At what biaxial strain in the (10-10) plane does GaInO3 (R32) attain an electronic permittivity of 4.840, to within 0.005? Calculations with PBE in VASP are used to answer this. Calculations are available only at the following settings: -2.25, -1.5, -0.75 and 0 %.

The first run, at 0 %, gives 4.949.

The first run lay at the limit of the available settings, and its value is too high. Of the settings left, -0.75 % is taken next. The result is 4.905.

The last step brought the value closer but fell short, so the setting is advanced to -1.5 %. The result is 4.868.

A linear estimate from the last two runs places the target near -2.07 %. The closest setting available is -2.25 %, which yields 4.839.

The result lies within the tolerance, so the search is concluded.